There are 11 films that contain tin to choose from, and the goal is an ionisation energy of 4.49 eV within 0.10 eV. Candidates are calculated in turn with HSEsol in VASP 6.6.1. These runs start from structures that had already been relaxed with PBE. The band gap of each candidate is already known from earlier calculations:

| candidate | crystal structure | film | band gap (eV) |
|---|---|---|---|
| BaSnF6(11-20) | R-3 | 11.4 Å | 7.193 |
| SnPb2SeS2(11-20) | P3m1 | 4.3 Å | 2.009 |
| HgSnPN(11-20) | P3m1 | 7.9 Å | 1.272 |
| Sn2PbS3(10-10) | P-3m1 | 14.5 Å | 1.166 |
| Hf2Sn3O10(110) | – | 7 Å, Hf at the surface | 3.118 |
| SnTe(001) | rock salt | 16.0 Å | 0.575 |
| Ge5Sn(110) | C2/m | 7.9 Å, H-capped | 1.927 |
| SiGeSn(010) | Cm | 6.3 Å, H-capped | 2.066 |
| SnPb4SeS4(100) | I4mm | 8.5 Å | 1.725 |
| Sn2Pb3Se3S2(11-20) | R-3m | 8.6 Å | 1.554 |
| GeSnSb2Te5(010) | Cm | 6.2 Å | 0.932 |

The choice follows a trend seen in earlier results for films that contain tin: those with a larger band gap mostly have a higher ionisation energy as well.

The first candidate is HgSnPN(11-20), with an ionisation energy of 5.75 eV.

The result is above the target, so I moved to a crystal with a smaller band gap, namely SnTe(001) at 0.575 eV. It gives 4.50 eV.

That matches the target within the tolerance, so the search stops with this crystal.